**Biaxial strain in the (010) plane needed for the target in-plane stress of Si2GeSnO8 (Pm)**

At which biaxial strain in the (010) plane does the in-plane stress of Si2GeSnO8 (Pm) come to -8.5 GPa, within 0.8 GPa? We answer this with SevenNet-0 calculations in SevenNet 0.13.0. Runs are possible only at -2, -1, +1 and +2 %.

Run 1 at -1 % gives -4.1 GPa.
It is known that more stretching needs more tensile stress. With the value too high, the next setting is -2 %, and it gives -8.5 GPa.
The result meets the target of -8.5 GPa within tolerance, and the search is complete.